We look for the pressure that brings the density of SiGeSn2Se8 (P-1) to 5.989 g/cm³ within 0.020 g/cm³, using PBEsol in VASP. Only 0, 1, 2 and 4 GPa are available as settings for the runs.

We begin with 0 GPa. The result is 5.502 g/cm³. We know that pressure raises the density. With the current value too low, this points to 1 GPa, which yields 5.614 g/cm³. A linear estimate puts the target at about 4.3 GPa. The closest available setting is 4 GPa, which yields 5.988 g/cm³. With this run the target 5.989 g/cm³ is met within the tolerance. The search is complete after three runs.